At which pressure does the lattice parameter c of YScAlN3 (I4mm) reach 13.23 Å, within 0.01 Å? Answered by PBEsol calculations in VASP. Settings other than 0, 3, 6, 9 and 12 GPa cannot be run.

Run 1, at 0 GPa, gives 13.38 Å. Because pressure usually shortens the lattice parameters and the current value is too high, 3 GPa is tried next. It gives 13.30 Å.

A straight line through the last two runs reaches the target near 5.6 GPa. The nearest available setting is 6 GPa, which gives 13.24 Å. That meets the target of 13.23 Å within tolerance after three runs. Search complete.

The table lists each run in sequence.

| pressure (GPa) | c (Å) |
|---|---|
| 0 | 13.38 |
| 3 | 13.30 |
| 6 | 13.24 |